Calculations with r2SCAN+rVV10 in VASP are used to answer one question: at which biaxial strain in the (001) plane does Y3Sc4N7 (Cm) reach a band gap of 0.221 eV, within 0.010 eV? A different method, r2SCAN, was used to relax the structures first. The available settings are limited to -3, -2, -1 and 0 %. Other settings cannot be computed.

At -1 %, the starting point, the value comes out as 0.388 eV. That is too high. One run does not show which way to go, so a second run follows at -3 %. It gives 0.225 eV. We are now within the tolerance, and the search is complete.